Step by step: setting the density of LaSb (rock salt) with the biaxial strain in the (001) plane

Here we search for the biaxial strain in the (001) plane that gives LaSb (rock salt) a density of 6.407 g/cm³, to within 0.020 g/cm³. The calculations are done with PBE, using VASP. Before we look for an answer, keep in mind that calculations can only be run at a fixed set of settings, namely -2, -1, 0, +1 and +2 %.

As a starting point we choose 0 %, and the calculation gives 6.173 g/cm³. Let us use what we know from physics. The current value is too low, and stretching a crystal usually lowers its density. That points us toward −1 %, and the calculation gives 6.284 g/cm³. If we draw a straight line through the last two results, it meets the target at roughly −2.1 %. We take the closest available setting, −2 %, and get 6.398 g/cm³. We have reached 6.407 g/cm³ within the tolerance, and the search ends here.